At which share of S replaced by Se does the mean nearest-neighbour distance of MoTeS (single layer) come to 2.6059 Å, within a tolerance of 0.0040 Å? Calculations with PET-MAD-S 1.6, carried out in UPET, are used to answer this. Runs were possible at 0, 25, 50, 75 and 100 % only, and the discussion below is confined to these settings.

As a starting point, the calculation at 0 % gives 2.5268 Å. With the initial run placed at the end of the range and its result lying below the target, every remaining candidate setting lies on a single side. Of these, 25 % is taken next, and it gives 2.5335 Å. The value moved towards the target but did not reach it. A calculation further along, at 75 %, gives 2.5602 Å. The previous step brought the value closer to the target without reaching it. Continuing in the same direction, a run at 100 % yields 2.6059 Å. The result agrees with the target of 2.6059 Å to within the tolerance, so no further runs are required.